At which strain along [100] under uniaxial stress does the band gap of HfO2 (Pca2_1) reach 4.202 eV? A deviation of 0.006 eV is allowed. The runs use WC in SIESTA 5.4.2. The crystal structures were relaxed beforehand with PBE. The settings at which a calculation may be performed are restricted to 0, +1, +2 and +3 %.

The first run is at +3 %. It gives 4.321 eV. The first value was too high. It came from a setting at the end of the range. Every other setting lies on the same side. We try +1 % and get 4.228 eV. A linear estimate puts the target near +0.4 %. The nearest setting available is 0 %. There the result is 4.202 eV. The target is 4.202 eV, and this is within the tolerance. We stop here.